# Which of the single layers has the wanted electron affinity?

This search covers 16 single layers. The target is an electron affinity of 2.9 eV, within 0.2 eV. We run r2SCAN+rVV10 in VASP for one candidate at a time. The crystal structures were relaxed beforehand with another method, r2SCAN+D3(BJ). For each candidate, the band gap is known from earlier work. Here are the values.

| candidate | band gap (eV) |
|---|---|
| Sb2S3 | 1.5 |
| As2O3 | 4.5 |
| Ga5InTe6 | 1.8 |
| Bi2Se3 | 1.2 |
| WMo3S8 | 1.8 |
| Ga2SeS | 2.7 |
| Zr2HfSnS8 | 1.3 |
| LaIO | 3.9 |
| Sb2Se3 | 0.8 |
| PbF4 | 3.3 |
| As2Se3 | 0.9 |
| ZrHfSe4 | 0.8 |
| Bi2Te2S | 1.2 |
| InSe | 2.0 |
| Bi2Te3 | 1.3 |
| BaSnF4 | 4.5 |

Earlier results for single layers show a pattern. Those with a larger band gap mostly have a smaller electron affinity. This guides our choice. We start with As2Se3. Its electron affinity comes out as 4.4 eV. This is too high. So we pick a crystal with a larger band gap: InSe, with 2.0 eV. It gives 3.6 eV. The result is too high. Next comes a crystal with a larger band gap. We take Ga2SeS (2.7 eV) and get 3.5 eV. Too high. We move to a larger band gap and choose PbF4, whose band gap is 3.3 eV. The result is 7.8 eV. With PbF4, we are further from the target than before. The rule of thumb is not exact, and the band gap is not the whole story. We continue. Since the result is too high, we move to As2O3, whose band gap of 4.5 eV is larger. Its result is 1.8 eV. This is too low. So we pick a crystal with a smaller band gap: LaIO, with 3.9 eV. It gives 3.0 eV. This is the crystal we were looking for.